Target mean nearest-neighbour distance of Na2OsO4 (P-62m): scan over biaxial strain in the (0001) plane

This search looked for the biaxial strain in the (0001) plane at which Na2OsO4 (P-62m) had a mean nearest-neighbour distance of 2.0352 Å, within 0.0010 Å. All runs used MACE-MPA-0 in MACE 0.3.16. Runs could be carried out only at -3.6, -2.4, -1.2 and 0 %.

The first run, at 0 %, gave 2.0429 Å. The value at that point was too high. Since stretching a crystal usually moves its atoms apart, the next run used -1.2 %, which gave 2.0375 Å.

Going further in the same direction, we ran the calculation at -3.6 % and obtained 2.0268 Å. The results at -3.6 % and -1.2 % bracketed the target. A run at -2.4 %, in between, gave 2.0322 Å. The target of 2.0352 Å lay between the results for -2.4 % and -1.2 %, but neither came within the tolerance. The closest was -1.2 %, with 2.0375 Å. A straight line between the two results reached the target at about -1.7 %.